# Picking from crystals that contain molybdenum a crystal with the right density

Here is the search for a density of 9.096 g/cm³, within 0.300 g/cm³, among 8 crystals that contain molybdenum. The density was calculated for one candidate at a time, with r2SCAN in VASP. We already have the mean atomic mass for all of them, as listed here.

```
candidate  structure  mean atomic mass (u)
HfTiMo2C4       C2/m                    58
W2MoSi6         Fmmm                    70
WMoO6           Cmm2                    47
MoSnS4          Cmmm                    57
Co5IrWMo        Amm2                    96
W2MoO9        P4/mmm                    51
TaAlW4Mo2     P4/mmm                   142
TiMo2S4         C2/m                    53
```

I chose candidates with one trend in mind: in earlier results for crystals that contain molybdenum, those with a higher mean atomic mass tend to have a higher density.

1. For Co5IrWMo, the first candidate, the density came out as 13.204 g/cm³.
2. Too high, so I moved to a crystal with a lower mean atomic mass, namely HfTiMo2C4 (58 u), which gave 8.974 g/cm³.

This crystal fits the target, so no further candidates needed checking.